# Locating the strain along [001] under uniaxial stress at which FeNi9Pt2 (P4/mmm) reached the desired uniaxial stress

In this section, the strain along [001] under uniaxial stress was sought at which the uniaxial stress of FeNi9Pt2 (P4/mmm) reached 2.93 GPa to within 0.30 GPa. The runs were made with PBE in VASP. Calculations could be performed at -2, -1, +1 and +2 %, and at these settings alone.

The value obtained in the first run, at -2 %, was -3.00 GPa. The value obtained so far was too low. Since more stretching needs more tensile stress, the next run used -1 %, which gave -1.51 GPa. A linear estimate from the last two runs placed the target near +2.0 %. The run was made at the nearest available setting, +2 %, and gave 3.02 GPa. Since the value was within the tolerance, the search concluded, having required three runs in all.

The complete record of runs, in the order in which they were made, is given in the following table.

```
strain (%)	uniaxial stress (GPa)
-2	-3.00
-1	-1.51
2	3.02
```